### Screening crystals of two elements for a target volume per atom

The task is to find, among 10 crystals of two elements, a crystal with a volume per atom of 22.2 Å³, within 0.5 Å³. Candidates are calculated one at a time with PBE in VASP.

The candidates and their known mean atomic mass are as follows.

| candidate | mean atomic mass (u) |
|---|---|
| TaTl (CsCl type) | 192.7 |
| ZrO2 (I4_1/amd) | 41.1 |
| Ru2Mo (P-3m1) | 99.4 |
| CsHf (rock salt) | 155.7 |
| Ti3Si8 (P-1) | 33.5 |
| Zr3H (Cmcm) | 68.7 |
| NbTe (P1) | 110.3 |
| VI (rock salt) | 88.9 |
| Ti2W (P6_3/mmc) | 93.2 |
| SbS3 (Fm-3m) | 54.5 |

The choice of candidates follows a trend seen in earlier results for crystals of two elements, where a higher mean atomic mass mostly goes with a larger volume per atom. First, Zr3H is calculated. Its volume per atom is 17.8 Å³. Since the value falls short of the target, a crystal with a higher mean atomic mass is chosen next. This is Ti2W, at 93.2 u, which gives 16.8 Å³. With Ti2W, the result moved away from the target instead of toward it. The mean atomic mass evidently does not account for everything, and the search continues. With the result too low, the search turns to a higher mean atomic mass. NbTe, with 110.3 u, gives 21.9 Å³. The result agrees with the target of 22.2 Å³ within the tolerance. The search ends with this crystal.